Matching a target band gap within a set of crystals of three elements

The aim of this numerical experiment is to find, among 14 crystals of three elements, one whose band gap is 7.137 eV within 0.200 eV. The band gap is calculated with HSE06@PBE in GPAW 26.7.0, one candidate at a time. Before these calculations, the crystal structures had been relaxed with PBEsol. The following table lists the mean atomic mass of each candidate, which is already known.

```
candidate         mean atomic mass (u)
KAlO2 (Fd-3m)                     24.5
WSnO5 (Cm)                        54.6
Li2CO3 (C2/c)                     12.3
BiSbTe3 (Pnma)                   142.7
YIn3O6 (R3)                       52.9
Na4BrCl3 (Pm-3m)                  34.8
AlIn3P4 (P-4m2)                   61.9
NaBiS2 (Cccm)                     74.0
Mg2SeS (R-3m)                     39.9
Ga6AsN5 (P31m)                    46.9
MgNb2O6 (P2/c)                    34.0
MgZnO2 (I-42d)                    30.4
NaRhO2 (R-3m)                     39.5
Cs5AgTe3 (P-62m)                 128.4
```

Among crystals of three elements, a higher mean atomic mass has in earlier results mostly gone together with a smaller band gap. The search uses this to decide which candidate to try.

As the first candidate we take Na4BrCl3. Its band gap comes out at 6.132 eV.

Since the result lies below the target, we turn to a crystal with a lower mean atomic mass, namely KAlO2 at 24.5 u. It gives 4.606 eV.

The result for KAlO2 moved away from the target, contrary to the rule of thumb, so the mean atomic mass is evidently not the only factor. The search continues nonetheless. Since the result lies below the target, we turn to a crystal with a lower mean atomic mass, namely Li2CO3 at 12.3 u. It gives 7.221 eV.

This lies within the tolerance around the target of 7.137 eV, so this crystal is the one sought, found after three runs.